Our target is a shortest interatomic distance of 2.036 Å for HfO2 (Pca2_1), with a tolerance of 0.001 Å. The setting we vary is the pressure, and each run uses r2SCAN in the unnamed plane-wave code. The available settings are -2, -1, 0, 0.3, 0.7, 1.5, 3, 4.2 and 5 GPa. Calculations at any other setting cannot be requested.

The first run, at 1.5 GPa, gives 2.029 Å.

The current value is too low. Since pressure usually brings the atoms closer together, the next setting has to lie on the side that corrects this, which is 0.7 GPa. It gives 2.030 Å.

Still short of the target after a step in the right direction, we go on to 0.3 GPa. The result is 2.031 Å.

Fitting a straight line to the last two runs places the target at about -1.70 GPa. We take -2 GPa, the nearest available setting, which yields 2.036 Å.

This meets the target within the tolerance, and the search is complete after four runs.